This example asks at which biaxial strain in the (100) plane the density of Ta2MoO8 (Cmm2) equals 6.31 g/cm³, to within 0.02 g/cm³. We answer it by calculations in VASP 6.6.1 with PBEsol. Calculations are available only at the following settings: 0, +0.8, +1.6 and +2.4 %.

At +1.6 %, the first calculation gives 6.26 g/cm³.

The value so far is too low. Since stretching a crystal usually lowers its density, the next setting should lie on the side this indicates, so we try 0 %. It gives 6.41 g/cm³.

Taking the last two runs and joining them with a straight line, we expect the target at roughly +1.07 %. The closest available setting, +0.8 %, gives 6.34 g/cm³.

The search ends without a matching setting. Between +0.8 % and +1.6 %, which lie next to each other, the result passes through 6.31 g/cm³, but neither of them comes within the tolerance. Of the two, +0.8 % is closer, with 6.34 g/cm³. Interpolating linearly, the target would be reached at about +1.10 %.